The electron affinity of films that contain magnesium and a search for a set value

There are 12 films that contain magnesium to choose from. We want one with an electron affinity of 3.379 eV, give or take 0.070 eV. We calculate one candidate at a time with PBE in CP2K 2026.2. Before these calculations, the structures had been relaxed with a different method, PBEsol.

Earlier calculations give the band gap for each candidate. They are listed in the table below.

```
candidate,crystal structure,film,band gap (eV)
MgO(110),–,"10 Å, Mg at the surface",2.03
La2MgTiO6(010),P2_1/c,11.1 Å,2.99
MgS(001),–,"10 Å, Mg at the surface",2.84
Mg5ZnO6(100),C2/m,12.7 Å,3.33
MgScGaO4(11-20),R3m,6.6 Å,3.25
MgSiN2(11-20),P3m1,6.2 Å,1.93
MgPbSeS(11-20),R3m,6.0 Å,0.85
CaMgSi(010),–,"9 Å, Mg at the surface",0.31
MgGeN2(11-20),R-3m,7.4 Å,0.24
ScAlMgO4(11-20),R3m,8.1 Å,3.71
Mg2SnS3(010),Immm,13.7 Å,1.12
Mg3NiC4(010),Immm,8.6 Å,0.34
```

Among films that contain magnesium, a larger band gap mostly goes with a smaller electron affinity. This is known from earlier results. It guided my choice.

The search begins with Mg5ZnO6(100). Its electron affinity is 1.933 eV. That value is too low. We move to a smaller band gap and take Mg3NiC4(010), whose band gap is 0.34 eV. The result is 3.735 eV. A straight line through the last two results puts the target at a band gap of about 0.93 eV. Of the crystals left, MgPbSeS(11-20) comes closest, at 0.85 eV. It gives 3.563 eV. The last two results give a linear estimate of about 1.40 eV for the band gap. Among those left, Mg2SnS3(010) is nearest, at 1.12 eV. It gives 3.404 eV. The value is close enough to 3.379 eV. This crystal is the answer.